Which of 9 crystals that contain scandium has a band gap of 0.53 eV, within 0.09 eV? To find out, we calculate the band gap with WC in GPAW 26.7.0, one candidate at a time. The table below lists the mean nearest-neighbour distance for each candidate, taken from earlier calculations.

```
candidate	structure	mean nearest-neighbour distance (Å)
ScNiP	half-Heusler	2.434
Sc5InN6	P2/m	2.224
ScGa2InO6	P-6m2	1.995
ScNiBi	half-Heusler	2.671
ScGaIn2O6	R3	2.051
ScPSe2S2	C2	2.180
ScSe	rock salt	2.700
LaScO3	P-6m2	2.209
ScTaO4	Cmmm	1.997
```

For crystals that contain scandium, earlier results show that the mean nearest-neighbour distance and the band gap mostly move in opposite directions, so that a larger mean nearest-neighbour distance goes with a smaller band gap. We used this trend to pick the next candidate.

We begin the search with LaScO3 and obtain a band gap of 1.51 eV. This is too high, so we next take a crystal with a larger mean nearest-neighbour distance: ScNiP, whose mean nearest-neighbour distance is 2.434 Å. It gives 0.59 eV. With this result the crystal meets the requirement, and the search stops.